We determine, with PBE in VASP, the biaxial strain in the (001) plane at which MgZnO2 (P4/mmm) attains a minimum direct gap of 2.51 eV to within 0.01 eV. Calculations are available only at 0, +1, +2 and +3 %.

We begin at 0 % and obtain 2.60 eV. The first run, at an extreme setting, gave a value too high, so only settings on one side remain. +2 % is next and gives 2.41 eV.

A straight line through the last two runs reaches the target at about +0.9 %. The nearest available setting, +1 %, gives 2.51 eV. This satisfies the tolerance, and the search is complete after three runs.